The aim is a density of 6.41 g/cm³ for CdTiO3 (Pna2_1), within 0.01 g/cm³. The biaxial strain in the (010) plane required is searched for with PBEsol in VASP. No settings other than -2.25, -1.5, -0.75 and 0 % were considered in the runs.

Starting at −0.75 %, a value of 6.36 g/cm³ is obtained.

It is known that stretching a crystal usually lowers its density. As the current value is too low, −1.5 % is run next and gives 6.41 g/cm³. This is within the tolerance, and the search is ended.